**AgIrW2 (Pmm2): locating a target density as a function of pressure**

For AgIrW2 (Pmm2), the pressure yielding a density of 17.892 g/cm³ to within 0.040 g/cm³ is sought. PBE calculations with Quantum ESPRESSO are used for this purpose. The accessible settings were limited to 0, 3, 6 and 12 GPa, and no intermediate values were considered.

The first run, at 0 GPa, gives 17.688 g/cm³. Because pressure raises the density and the current value was too low, 6 GPa was chosen for the next run, giving 18.072 g/cm³.

A straight line through the last two runs reaches the target at about 3.2 GPa. The nearest available setting, 3 GPa, gives 17.884 g/cm³. With this value, the target of 17.892 g/cm³ is reached within the tolerance after three runs, and the search was stopped.